This search looks for the biaxial strain in the (001) plane at which the density of YNi2B2C (I4/mmm) equals 6.251 g/cm³, to within 0.010 g/cm³. All runs are done with r2SCAN in the unnamed plane-wave code. The search is limited to the settings -3, -2, -1 and 0 %, since runs are possible there and nowhere else.

The first setting is 0 %, and it gives 6.183 g/cm³.

The current result is too low, and stretching a crystal usually lowers its density. The search therefore continues with -1 %, which gives 6.245 g/cm³.

This is within the tolerance. The search is complete.